Screening crystals that contain chlorine for a target bulk modulus

Goal: find which of 13 crystals that contain chlorine has a bulk modulus of 30.6 GPa, within 1.0 GPa. The bulk modulus is calculated for one candidate at a time with PBEsol in VASP 6.6.1.

The candidates, with volume per atom as known from earlier calculations:

```
candidate           structure  volume per atom (Å³)
CsCdCl3      cubic perovskite                28.260
K2WCl6                  Fm-3m                25.212
CsRbLiInCl6             F-43m                26.207
CsPbIBrCl                Pmmm                41.451
NaAgCl2                P4/mmm                20.802
In3Br2Cl                P-6m2                32.531
AgCl                 wurtzite                25.430
CsNa3Cl4                Pm-3m                29.355
KAg2Cl3                  Immm                23.009
Cs2NaYCl6               Fm-3m                30.255
Cs2TeBrCl5               I4mm                32.304
Cs2BrCl                  R-3m                43.758
LiCuBrCl                   Pm                21.026
```

Among crystals that contain chlorine, a larger volume per atom has mostly gone with a lower bulk modulus in earlier results, so that guides which candidate to try. K2WCl6 is calculated first and gives 17.3 GPa. That is below the target, so the next candidate should have a smaller volume per atom: NaAgCl2, whose volume per atom is 20.802 Å³. It gives 40.7 GPa. A linear estimate from the last two results points to a volume per atom near 22.705 Å³. The closest remaining candidate is KAg2Cl3, at 23.009 Å³, which gives 35.4 GPa. Search closed without a match. The results so far and the search rule put the wanted volume per atom between 23.009 Å³ and 25.212 Å³, but no untried candidate falls in that range. Closest: KAg2Cl3, at 35.4 GPa.